Among 8 crystals that contain iron, one with a formation energy of −0.367 eV/atom (tolerance 0.060 eV/atom) is sought. Each candidate is calculated in turn at the PBEsol level in the unnamed plane-wave code.

The mean atomic mass of each candidate is already known and is listed below.

```
candidate	mean atomic mass (u)
Fe2B (I4/mcm)	40.83
Fe3Co3Ni2Pd (P31m)	63.13
La2TiFeS6 (Fm-3m)	57.39
MnFe2Co2Ni7 (P2/m)	57.95
Mn3Fe6Si2Ge (Immm)	52.39
Fe4N (P-43m)	47.48
MnFeC2O6 (R32)	23.08
Fe5Pd (P-3m1)	64.27
```

Earlier results show that formation energies of crystals that contain iron mostly rise with their mean atomic masses. The choice of candidates follows this. Starting with MnFe2Co2Ni7, the result is −0.057 eV/atom. The result exceeds the target. The next candidate has a lower mean atomic mass: Mn3Fe6Si2Ge (52.39 u), which gives −0.329 eV/atom. This is the required crystal. The search is complete after two runs.